### Search over biaxial strain in its plane for a wanted minimum direct gap of WSeS (single layer)

The question was at which biaxial strain in its plane the minimum direct gap of WSeS (single layer) reaches 1.906 eV, within 0.020 eV. It was answered by calculations with HSE06 in VASP. The crystal structures had been relaxed with PBE before these calculations were made. Runs can only be carried out at the following settings: -1, 0, +1 and +2 %.

First, a run at 0 % was made, giving 2.174 eV.

Too high a value was obtained, and one run does not show which way to go. A second run at +2 % gave 1.894 eV. This agrees with the target of 1.906 eV within the tolerance. In total, two runs were made.